Exercise: at which strain along [001] under uniaxial stress does the volume per atom of TiNb2WO8 (Cm) reach 12.601 Å³, within 0.010 Å³? We answer this with calculations using r2SCAN in the unnamed code. The runs can be done at -1.5, -0.75, 0, +0.75 and +1.5 %. No other settings are possible.

We start at 0 %. The result is 12.663 Å³.

We have a value that is too high. It is known that stretching a crystal usually gives it more volume. This points to -0.75 % as the next setting. That run gives 12.603 Å³.

This meets the target of 12.601 Å³ within the tolerance. The search took two runs.